Candidates for a given longitudinal speed of sound from crystals that contain rubidium

We look for a crystal among 13 crystals that contain rubidium whose longitudinal speed of sound is 2.87 km/s, to within 0.07 km/s. Each candidate is calculated in turn, using r2SCAN in GPAW.

For every candidate, the mean atomic mass is known in advance. It is listed below.

```json
[
  {"candidate": "Rb2SnCl6", "structure": "Fm-3m", "mean atomic mass (u)": 56},
  {"candidate": "Rb2NaYCl6", "structure": "Fm-3m", "mean atomic mass (u)": 50},
  {"candidate": "Rb2PtCl6", "structure": "Fm-3m", "mean atomic mass (u)": 64},
  {"candidate": "Rb2PtI6", "structure": "Fm-3m", "mean atomic mass (u)": 125},
  {"candidate": "Rb2PbCl6", "structure": "Fm-3m", "mean atomic mass (u)": 66},
  {"candidate": "RbAu", "structure": "CsCl type", "mean atomic mass (u)": 141},
  {"candidate": "CsRbCd2Br6", "structure": "Fm-3m", "mean atomic mass (u)": 92},
  {"candidate": "RbLiS", "structure": "P6_3/mmc", "mean atomic mass (u)": 41},
  {"candidate": "CsRbPtI6", "structure": "F-43m", "mean atomic mass (u)": 131},
  {"candidate": "RbF", "structure": "rock salt", "mean atomic mass (u)": 52},
  {"candidate": "RbTlH2", "structure": "P4/mmm", "mean atomic mass (u)": 73},
  {"candidate": "RbKH2", "structure": "P4/mmm", "mean atomic mass (u)": 32},
  {"candidate": "RbPbI3", "structure": "cubic perovskite", "mean atomic mass (u)": 135}
]
```

Earlier results for crystals that contain rubidium show that those with a higher mean atomic mass mostly have a lower longitudinal speed of sound. This trend guides the choice of candidates. The first candidate is RbAu. Its longitudinal speed of sound comes out as 2.04 km/s. Too low, so we move to a lower mean atomic mass. The candidate is RbTlH2, at 73 u. The calculation yields 2.44 km/s. The value is below the target. The next candidate needs a lower mean atomic mass. Rb2NaYCl6 has 50 u and gives 3.78 km/s. The target is estimated at a mean atomic mass of about 66 u by a straight line through the last two points, and Rb2PbCl6, with 66 u, is the closest remaining choice. It gives 2.62 km/s. From a linear estimate through the last two points, the target lies at a mean atomic mass of about 63 u. Rb2PtCl6, at 64 u, comes closest and returns 2.74 km/s. The target is higher than this result. A candidate with a lower mean atomic mass is therefore chosen. Rb2SnCl6, at 56 u, gives 2.85 km/s. This crystal fulfils the target of 2.87 km/s. The search is complete.